For PtSi (Pnma), the share of Si replaced by Ge was sought at which the lattice parameter c equalled 6.19 Å to within 0.01 Å. All runs used PBE in VASP. No runs could be made outside the settings 0, 25, 50, 75 and 100 %.

At 50 %, the initial run yielded 6.10 Å. The first value was below the target. A probe at 25 % was made next and yielded 6.05 Å. A linear estimate from the last two results put the target at about 95 %. The run was made at 100 %, the closest setting, and gave 6.19 Å. The result met the target of 6.19 Å within the tolerance, so no further runs were made.